The target is an in-plane stress of −1.84 GPa for ScAlIn2N4 (R3m), within 0.40 GPa, and the variable to adjust is the biaxial strain in the (0001) plane. Each run was a calculation with SevenNet-0 in SevenNet 0.13.0. Only a fixed set of settings was available for the calculations, namely -1, -0.5, +0.5 and +1 %, so the answer has to be one of these.

The first run, at +0.5 %, gives 1.79 GPa. It is known that more stretching needs more tensile stress. As the result up to this point was too high, this pointed towards −1 %, which gave −3.75 GPa. A linear estimate based on the last two runs gives about −0.48 %. The nearest available setting is −0.5 %, and there the result is −1.87 GPa. With −1.87 GPa at −0.5 %, the target is met, and three runs were needed altogether.